Mn2PdIr (C2/m): finding the biaxial strain in the (001) plane that gives the wanted density

At what biaxial strain in the (001) plane does the density of Mn2PdIr (C2/m) reach 12.347 g/cm³, within 0.020 g/cm³? We answer this with PBEsol calculations in the unnamed code. The calculations can be done at -1, 0, +1 and +2 %. No other settings are available.

We start at −1 %. The result is 12.799 g/cm³. With the value too high, we look to what we know: stretching a crystal usually lowers its density. This points to 0 %, which gives 12.637 g/cm³.

Using a straight line through the last two runs, we expect the target near +1.8 %. The closest setting is +2 %, and it gives 12.336 g/cm³. Good, that is within the tolerance. No more runs are needed.

Below is a list of every run just described, kept in the order they were carried out.

```
strain (%)  density (g/cm³)
−1                   12.799
0                    12.637
2                    12.336
```